This entry records the search for the biaxial strain in the (100) plane at which the density of TiTaO4 (Cmmm) reaches 6.960 g/cm³, within 0.010 g/cm³. Each run is a SevenNet-0 calculation performed in SevenNet 0.13.0. Calculations are available only at the following settings: -1, -0.5, 0, +0.5 and +1 %.

The initial setting is 0 %, and the corresponding result is 7.070 g/cm³.

So far the result is too high. It is known that stretching a crystal usually lowers its density. The search therefore moves to +0.5 %, which yields 7.017 g/cm³.

A straight line through the last two runs reaches the target at about +1.04 %. The nearest available setting is +1 %, which gives 6.964 g/cm³.

With this result inside the tolerance, the search is complete after three runs.

For reference, all runs are summarised below in chronological order.

```
strain (%)  density (g/cm³)
0                     7.070
0.5                   7.017
1                     6.964
```